Our question concerns YIn3 (Cu3Au type): which biaxial strain in the (001) plane yields a mean nearest-neighbour distance of 3.207 Å within 0.010 Å? We proceed by running PBEsol calculations in the unnamed plane-wave code. Calculations are available only at -4.5, -3, -1.5 and 0 %, so the answer has to be one of these settings.

Starting at -1.5 %, we find 3.180 Å. At present the result is too low. We know that stretching a crystal usually moves its atoms apart, and this points towards 0 %. That setting gives 3.228 Å. The target of 3.207 Å lies between the results for -1.5 % and 0 %, which are neighbouring settings, but neither result is within the tolerance. The closer of the two is 0 %, at 3.228 Å. A straight line between them would reach the target at about -0.7 %.